The biaxial strain in the (001) plane is sought at which the mean nearest-neighbour distance of GaSb (zinc blende) comes to 2.620 Å, to within 0.001 Å. Runs use LDA with SIESTA 5.4.2. Calculations are available only at -2.4, -1.6, -0.8 and 0 %.

A first calculation at 0 % yields 2.636 Å. The current result is too high, and stretching a crystal usually moves its atoms apart. The search therefore moves to -1.6 %. This gives 2.620 Å. The result meets the target of 2.620 Å within the tolerance. The search is complete.